### Finding the biaxial strain in the (010) plane at which NbWMo2Se8 (Pmm2) reaches a target volume per atom

At which biaxial strain in the (010) plane does the volume per atom of NbWMo2Se8 (Pmm2) reach 20.561 Å³, within 0.050 Å³? Runs with r2SCAN+D3(BJ) in the unnamed plane-wave code answer this. The choice is limited to -1.5, -0.75, 0, +0.75 and +1.5 %, since calculations are possible at these settings and at no others.

At 0 %, the first calculation gives 20.791 Å³.

It is known that stretching a crystal usually gives it more volume. Because the current value is too high, the next run used -0.75 % and obtained 20.548 Å³. This is within the tolerance. The search is complete after two runs.